The search covers 9 crystals of space group Cmmm. Target: a formation energy of -0.638 eV/atom, within 0.100 eV/atom. Each run is one r2SCAN calculation in VASP for one candidate. From earlier calculations, the mean nearest-neighbour distance of each candidate is known:

| candidate | mean nearest-neighbour distance (Å) |
|---|---|
| La3Sc2TiO9 | 2.11 |
| ZrSiGe2O8 | 1.86 |
| Ti8CN7 | 2.12 |
| HfTaNb2C4 | 2.24 |
| TiSiGe2O8 | 1.84 |
| HfSiGe2O8 | 1.86 |
| TiSiO4 | 1.82 |
| MgAl2 | 2.89 |
| TaNbAl10Pt4 | 2.61 |

Earlier results for crystals of space group Cmmm give a useful rule. A larger mean nearest-neighbour distance mostly comes with a higher formation energy. So the mean nearest-neighbour distance guides the choice.

First candidate: HfSiGe2O8. Result: -2.538 eV/atom.

Since the result is too low, we choose a crystal with a larger mean nearest-neighbour distance. This is TaNbAl10Pt4, at 2.61 Å. Its result is -0.666 eV/atom.

Done. TaNbAl10Pt4 has -0.666 eV/atom, close enough to -0.638 eV/atom. In total: two runs.